The aim is to identify the pressure for which MgO (rock salt) exhibits a lattice parameter a of 4.1610 Å within 0.0020 Å. The calculations employ r2SCAN as implemented in VASP 6.6.1. Runs could be performed exclusively at 0, 1.5, 3, 4.5 and 6 GPa, and no intermediate settings were considered.

We begin at 0 GPa, which gives 4.1948 Å. The value obtained so far is too high. Since pressure usually shortens the lattice parameters, the next run used 1.5 GPa, which gave 4.1835 Å. A linear estimate based on the last two runs places the target near 4.5 GPa. The closest available setting is 4.5 GPa, which yields 4.1604 Å. The value thus meets the target of 4.1610 Å within the stated tolerance, and the search ends here after three runs.